**Screening films with (100) faces by ionisation energy**

Which of 13 films with (100) faces has an ionisation energy of 5.52 eV, within 0.10 eV? We calculate the ionisation energy candidate by candidate with PBEsol in VASP. We first relax all structures with PBE and then run the calculations on them. For each candidate, the band gap is known from earlier calculations. The table lists these values.

```
candidate       crystal structure    film  band gap (eV)
Cd3TeSeS(100)                Imm2   8.9 Å          1.106
Si5Ge2C(100)                  I-4   5.3 Å          0.607
SnSiO4(100)               P-42_1m  11.3 Å          1.846
TiO2(100)                    C2/m  17.6 Å          2.704
SnPb4SeS4(100)               I4mm   8.5 Å          1.179
SiGeO4(100)                  Cmmm  12.3 Å          2.415
HfSnO4(100)               P-42_1m   4.8 Å          2.242
As2Te3(100)                  C2/m   7.0 Å          0.539
ScInO3(100)                  C2/m  17.3 Å          2.302
Sn2SeS(100)                Pmn2_1   8.2 Å          0.901
SnO2(100)                  rutile  12.1 Å          1.271
Sr2HfTiO6(100)               I4/m  11.3 Å          2.935
Al2Ga3P5(100)               I-4m2   7.8 Å          1.243
```

Earlier results for films with (100) faces show that those with a larger band gap mostly have a higher ionisation energy. This guides the choice of the next candidate.

For SiGeO4(100), the first candidate, we obtain an ionisation energy of 8.07 eV. Since the result is too high, we go to a smaller band gap: Sn2SeS(100), at 0.901 eV, gives 5.10 eV. A straight line through the last two results puts the target at a band gap of about 1.115 eV. Among the remaining candidates Cd3TeSeS(100) comes nearest (1.106 eV), and it gives 5.47 eV. The value meets the target of 5.52 eV within the tolerance, so this crystal is the one we want.